### Adjusting biaxial strain in the (001) plane to reach a given density in SiGeO4 (P2_1)

At which biaxial strain in the (001) plane does SiGeO4 (P2_1) have a density of 3.131 g/cm³, within 0.007 g/cm³? This is determined with PBEsol calculations in VASP. Only the following settings are available for runs: -0.75, 0, +0.75 and +1.5 %.

The first run, at 0 %, gives 3.087 g/cm³.
The value is too low. Since stretching a crystal usually lowers its density, the next run uses -0.75 %, which gives 3.133 g/cm³.
The result lies within the tolerance, and no further runs are needed.